Target: a bulk modulus of 26 GPa, within 3 GPa, among 13 crystals that contain iodine. Each candidate is calculated separately with PBEsol in Quantum ESPRESSO 7.5. Table: formation energy of the candidates, from earlier calculations.

```
candidate,formation energy (eV/atom)
Rb3LiI4 (Pm-3m),-1.486
Cs4ICl3 (Im-3m),-1.902
Ag3IO (Pm-3m),-0.076
LiI (wurtzite),-1.372
Ca2SbI (R-3m),-1.353
Ca2AsI (R-3m),-1.508
Na4HI3 (Pm-3m),-1.008
CsRbGe2I6 (Pm),-0.977
Rb4I3F (Pm-3m),-1.764
Cu3AgI4 (P-43m),-0.286
InTlAg2I4 (I422),-0.506
ScCu2IN2 (P-6m2),-0.284
CsRbPtI6 (F-43m),-1.020
```

Among crystals that contain iodine, a higher formation energy mostly goes with a higher bulk modulus, according to earlier results. The choice of the next candidate follows this trend.

1. The search begins with Rb4I3F, for which the calculated bulk modulus is 12 GPa.
2. The value is below the target. The next candidate, Rb3LiI4, has a higher formation energy (-1.486 eV/atom) and gives 12 GPa.
3. The result is too low. Ca2SbI, with a higher formation energy of -1.353 eV/atom, follows and gives 28 GPa.

This meets the target within the tolerance, and the search among the crystals ends here.